This section determines the biaxial strain in the (001) plane required for CdTe (zinc blende) to reach a minimum direct gap of 0.542 eV within 0.005 eV. All runs were performed in GPAW at the LDA level. Runs can be carried out at 0, +0.5, +1 and +1.5 % and at no other settings.

The search was started at 0 %, where a value of 0.646 eV was obtained.

The first run was made at the extreme end of the available settings, and its result was too high. Only settings on one side therefore remain, and +1 % was taken next. It gave 0.574 eV.

A linear estimate from the last two results places the target near +1.44 %. The closest available setting is +1.5 %, which gave 0.539 eV.

The required value of 0.542 eV is reproduced within the tolerance. No further settings were tried.